For ZrBeSi (P6_3/mmc), we vary the biaxial strain in the (10-10) plane until the density matches 4.83 g/cm³ within 0.01 g/cm³. All runs use r2SCAN in VASP. The available settings are limited to -1.5, -0.75, 0, +0.75 and +1.5 %.

The search begins at 0 %, which gives 4.89 g/cm³.

So far the result is too high. From physics, stretching a crystal usually lowers its density. This points to +0.75 %, and the run gives 4.83 g/cm³. This satisfies the tolerance, and the search concludes.